**CsAu3Se2 (P-3m1): adjusting biaxial strain in the (10-10) plane to reach a set minimum direct gap**

We looked for the biaxial strain in the (10-10) plane at which CsAu3Se2 (P-3m1) has a minimum direct gap of 1.625 eV, to within 0.020 eV, using PBEsol in the unnamed code. Only the settings -2.25, -1.5, -0.75 and 0 % were available for the runs.

The first run, at 0 %, gave 1.840 eV.

After the first run at the end of the range gave too high a value, the only settings left were on one side of it. We ran -1.5 % next. The result was 1.611 eV. The value was within the tolerance, so we stopped after two runs.